Searching crystals that contain carbon for a target mean nearest-neighbour distance

We look for a crystal with a mean nearest-neighbour distance of 2.400 Å, allowing 0.030 Å, among 13 crystals that contain carbon. One candidate at a time is calculated with r2SCAN+D3(BJ) in GPAW 26.7.0. The following table gives the known mean atomic mass of every candidate.

| candidate | structure | mean atomic mass (u) |
|---|---|---|
| SiCN2 | Pmn2_1 | 17.03 |
| Hf2CS2 | I4/mmm | 86.62 |
| Ti2CS2 | I4/mmm | 34.37 |
| Zr2CS2 | I4/mmm | 51.72 |
| Si3GeC2O4 | C2 | 24.49 |
| SrC2 | I4/mmm | 37.21 |
| Si3GeC4 | P-43m | 25.62 |
| SiC | wurtzite | 20.05 |
| TaNbSb2C4 | P3m1 | 70.68 |
| PbH9C3I | P2_1/m | 27.09 |
| SnC | P6_3/mmc | 65.36 |
| BaAl2C2 | P-3m1 | 43.06 |
| Li4AlGa3C4 | P-43m | 26.00 |

To choose among the candidates, we use what earlier results for crystals that contain carbon show: a higher mean atomic mass mostly comes with a larger mean nearest-neighbour distance.

1. First calculated is PbH9C3I, and the result is 1.308 Å.
2. Since the result lies below the target, we turn to a crystal with a higher mean atomic mass. This is Hf2CS2, at 86.62 u, and it gives 2.372 Å.

The search ends with this crystal, after two runs.